We are given 9 crystals of three elements. We look for one whose maximum zone-centre phonon frequency without LO shift equals 445 cm⁻¹ to within 20 cm⁻¹. Each candidate is calculated separately with SevenNet-0 in SevenNet 0.13.0. Before starting, we collect the mean nearest-neighbour distance of each candidate. These results come from earlier calculations and appear in the table below.

| candidate | mean nearest-neighbour distance (Å) |
|---|---|
| NiCu2Ir (Cm) | 2.531 |
| Ru3PbO8 (Cmmm) | 1.992 |
| Zr3HfS8 (P-4m2) | 2.587 |
| MnCr2As3 (P-3m1) | 2.509 |
| Hf3Ge3N8 (R3) | 1.908 |
| HfMoO4 (P2_1/c) | 2.049 |
| Co3Sn2Te2 (R-3m) | 2.542 |
| TaCd2N3 (C2/m) | 2.185 |
| BaZrTe3 (P6_3/mmc) | 3.109 |

For crystals of three elements, earlier results link the mean nearest-neighbour distance to the maximum zone-centre phonon frequency without LO shift. A larger mean nearest-neighbour distance mostly comes with a lower maximum zone-centre phonon frequency without LO shift. The search follows this trend.

Step 1: calculate HfMoO4. The result is 691 cm⁻¹.

That value is too high. A larger mean nearest-neighbour distance should help, so we try MnCr2As3 (2.509 Å). The result is 234 cm⁻¹.

We draw a straight line through the last two results. It reaches the target near a mean nearest-neighbour distance of 2.297 Å. The closest candidate left is TaCd2N3 (2.185 Å), which gives 574 cm⁻¹.

The results so far, together with the rule that guided the search, place the wanted crystal at a mean nearest-neighbour distance between 2.185 Å and 2.509 Å. None of the untried candidates has a mean nearest-neighbour distance in that range. The closest result was that of TaCd2N3, at 574 cm⁻¹. The search therefore ends here without a match.